For WMoO6 (P4cc), we vary the biaxial strain in the (001) plane until the mean nearest-neighbour distance matches 1.807 Å within 0.001 Å. All runs use r2SCAN in VASP. The available settings are limited to -2.25, -1.5, -0.75 and 0 %.

Our starting point is 0 %, with a result of 1.812 Å. We know that stretching a crystal usually moves its atoms apart. As the present value is too high, the search continues with -0.75 % and obtains 1.810 Å. The last step went the right way but not far enough, so we continue to -1.5 %. This gives 1.807 Å. This lies within the tolerance of the target, and the search ends here.